The aim is to find the biaxial strain in the (0001) plane at which the mean nearest-neighbour distance of MgH2O2 (P-3m1) comes to 1.1968 Å, within 0.0004 Å, using PBE+D3(BJ) calculations in Quantum ESPRESSO. Calculations can be carried out only at the following settings: 0, +1, +2 and +3 %.

The search starts at 0 %, which gives 1.1914 Å. Physically, stretching a crystal usually moves its atoms apart. The value so far being too low, the next run uses +1 % and produces 1.1941 Å. The last two runs, joined by a straight line, put the target near +2.0 %. +2 % is the closest available setting and gives 1.1969 Å. That result lies within the tolerance, so the search stops here after three runs.